# The volume per atom of crystals of space group Cmcm and how to select by it

In this exercise we search among 10 crystals of space group Cmcm for one whose volume per atom is 21.009 Å³ within 0.500 Å³. Each candidate is calculated in turn with PBEsol in the unnamed code.

For each candidate we already know the mean atomic mass, as shown in the following table.

\begin{tabular}{lr}
\hline
candidate & mean atomic mass (u) \\
\hline
VC & 31 \\
NaMgF3 & 21 \\
SrCuTeO & 74 \\
Ta3Mo & 160 \\
FeSO4 & 25 \\
Al4O5 & 21 \\
TiV2C & 40 \\
CaSeO4 & 31 \\
CaIrO3 & 56 \\
AgBi2 & 175 \\
\hline
\end{tabular}

The search is guided by a trend seen in earlier results for crystals of space group Cmcm. In these, the ones with a higher mean atomic mass mostly have a larger volume per atom as well.

1. Beginning with VC, we find 8.168 Å³.
2. Since the result is too low, we choose AgBi2, whose mean atomic mass of 175 u is higher. The calculation gives 27.730 Å³.
3. This is too high, so we turn to a crystal with a lower mean atomic mass: SrCuTeO, whose mean atomic mass is 74 u. It gives 22.281 Å³.
4. A straight line through the last two results puts the target at a mean atomic mass of about 50 u. Of the candidates left, CaIrO3 comes nearest with 56 u, and it gives 11.128 Å³.

Having completed four runs, we can state the outcome of the exercise. The rule of the search, read against the results obtained, requires a mean atomic mass between 56 u and 74 u if the crystal is to reach 21.009 Å³. Since none of the remaining candidates has a mean atomic mass in that range, the search stops here without a match, the nearest result being 22.281 Å³ for SrCuTeO.